# Uniaxial strain along z as a control on the width of the top valence band of CdGa2Se4 (I-4)

Our target is a width of the top valence band of 0.73 eV for CdGa2Se4 (I-4), within 0.01 eV. We vary the uniaxial strain along z and calculate each setting with PBE in the unnamed code. Here the calculation accepts only a few settings, namely -3, -2.25, -1.5, -0.75 and 0 %.

At 0 %, our first run yields 0.69 eV.

Our first choice is the setting at one end of the range, and the result is too low. Only one side is left to search. We continue with -1.5 %, which gives 0.73 eV. With this value inside the tolerance, the search is complete after two runs.